Among 13 crystals of space group P-43m, a crystal is sought whose transverse speed of sound is 2.353 km/s ± 0.060 km/s. Candidates are calculated one by one with PET-OMAD-S in UPET. The table lists the volume per atom of each candidate as obtained in earlier calculations.

```json
[
  {"candidate": "Y3ScNi4Bi4", "volume per atom (Å³)": 21.2},
  {"candidate": "Mg4AgPd3Sb4", "volume per atom (Å³)": 21.0},
  {"candidate": "SiC7", "volume per atom (Å³)": 6.8},
  {"candidate": "AlIn3Sb4", "volume per atom (Å³)": 33.1},
  {"candidate": "GaIn3Sb4", "volume per atom (Å³)": 33.0},
  {"candidate": "Li4Mg4BiAs3", "volume per atom (Å³)": 20.9},
  {"candidate": "GaIn3N4", "volume per atom (Å³)": 14.4},
  {"candidate": "Hg4TeS3", "volume per atom (Å³)": 27.5},
  {"candidate": "Cu4Br3Cl", "volume per atom (Å³)": 20.9},
  {"candidate": "Cd3HgTe4", "volume per atom (Å³)": 34.4},
  {"candidate": "SiGe4Sn3", "volume per atom (Å³)": 26.5},
  {"candidate": "Cu3AgI4", "volume per atom (Å³)": 28.1},
  {"candidate": "Al3Ga5Au4", "volume per atom (Å³)": 18.4}
]
```

For crystals of space group P-43m, earlier results indicate that the transverse speed of sound is mostly lower where the volume per atom is larger. The search uses this as a guide.

1. Starting with Hg4TeS3, the calculated transverse speed of sound is 1.345 km/s.
2. Too low. Next: Y3ScNi4Bi4, with a smaller volume per atom (21.2 Å³). Result: 2.425 km/s.
3. Too high. Next: SiGe4Sn3, with a larger volume per atom (26.5 Å³). Result: 2.162 km/s.

For the target of 2.353 km/s, the results so far and the search rule place the volume per atom of the wanted crystal between 21.2 Å³ and 26.5 Å³. None of the untried candidates falls within these bounds. The nearest value found was 2.425 km/s, for Y3ScNi4Bi4.